Question: which of 9 crystals of space group C2 reaches a longitudinal speed of sound of 6.50 km/s, within 0.09 km/s? Candidates are taken one by one and calculated with PET-MAD-S 1.6 in UPET 0.3.1. Earlier calculations give the following values of volume per atom for the candidates.

| candidate | volume per atom (Å³) |
|---|---|
| Cd2Ge2AsP3 | 23.14 |
| Cd2Sn2AsP3 | 26.19 |
| Cd2Si2AsP3 | 21.88 |
| Ga3In2N5 | 12.91 |
| Al2AsP | 21.70 |
| ZrTi3Si4Ge4 | 15.56 |
| GeSn3F8 | 17.51 |
| Al2In2Se5S | 22.49 |
| SiGe3Sn2N8 | 12.11 |

To choose among the candidates, we use what earlier results show for crystals of space group C2: a larger volume per atom mostly comes with a lower longitudinal speed of sound. For ZrTi3Si4Ge4, the first candidate, the result is 6.31 km/s. The value falls short, so the next choice is Ga3In2N5, with a smaller volume per atom of 12.91 Å³. It comes out at 6.50 km/s. The result is within the tolerance. This is the crystal we were searching for.